## Matching a target surface energy within films with (010) faces that contain phosphorus

Among 10 films with (010) faces that contain phosphorus, the aim is to find one whose surface energy is 0.60 J/m², within 0.06 J/m². Each candidate is calculated in turn with PBEsol using GPAW.

For each candidate, the mean nearest-neighbour distance is already known from earlier calculations:

```
candidate,crystal structure,film,mean nearest-neighbour distance (Å)
Si2P2S(010),Cmc2_1,12.5 Å,2.1767
Al5As3P2(010),Cm,5.9 Å,2.3807
Al2In3As2P3(010),Cm,6.1 Å,2.4298
Sr3P4(010),Fdd2,4.3 Å,2.5704
AlIn2P3(010),Imm2,12.2 Å,2.4234
Ga4As3P(010),Cm,6.0 Å,2.4127
NbMnP(010),Pnma,3.6 Å,2.3783
In3As2P(010),Imm2,6.4 Å,2.5813
MoP2(010),Cmc2_1,16.7 Å,2.2678
Ru2AsP(010),Pmn2_1,11.2 Å,2.3811
```

The choice is guided by a trend seen in earlier results for films with (010) faces that contain phosphorus: those with a larger mean nearest-neighbour distance mostly show a lower surface energy.

The calculation for Al5As3P2(010), the first candidate, gives 0.93 J/m². The result is above the target. The next candidate, Al2In3As2P3(010), has a larger mean nearest-neighbour distance of 2.4298 Å and gives 0.77 J/m². Too high, so Sr3P4(010) is tried next, with a larger mean nearest-neighbour distance of 2.5704 Å. Its result is 0.61 J/m². Since the value is within the tolerance, this crystal is the answer, and no further crystals need to be checked.